The aim is to find, among 11 crystals of space group Pmm2, a crystal whose band gap equals 2.205 eV to within 0.090 eV. Candidates are evaluated successively by PW91 calculations with SIESTA. For each candidate, the formation energy has been determined in earlier calculations. These values are collected below.

| candidate | formation energy (eV/atom) |
|---|---|
| LiHf2GaO6 | -2.558 |
| Si5Ge8Sn3 | 0.069 |
| TaWSiGe | -0.012 |
| SrSnS2 | -1.511 |
| PbSnS2 | -0.629 |
| LiHf2InO6 | -2.665 |
| LiHf2AlO6 | -2.954 |
| HfTi2Pb3O9 | -2.505 |
| SrHgPI | -0.879 |
| V2W2CN3 | -0.688 |
| Na2Mg2SeC | -0.125 |

As earlier results for crystals of space group Pmm2 show, candidates whose formation energy is higher usually have a band gap that is smaller. The search is steered by this trend.

The search starts with LiHf2GaO6, which gives 1.532 eV. The result being too low, the search proceeds to LiHf2AlO6, whose formation energy of -2.954 eV/atom is lower. It returns 2.204 eV. Accordingly, this is the crystal in question, and the search ends here.